**Density of K5AgS3 (P-62m) as a function of biaxial strain in the (0001) plane**

This search uses MACE-MPA-0 in MACE to find out at which biaxial strain in the (0001) plane the density of K5AgS3 (P-62m) comes to 2.10 g/cm³, within 0.01 g/cm³. For this, the options are -3, -1.5, 0, +1.5 and +3 %, with nothing outside that list.

The search opens with a run at 0 %. The result is 2.23 g/cm³. +3 % comes next, because the value is too high and stretching a crystal usually lowers its density. This run gives 2.10 g/cm³. This result is within tolerance, and the search is done.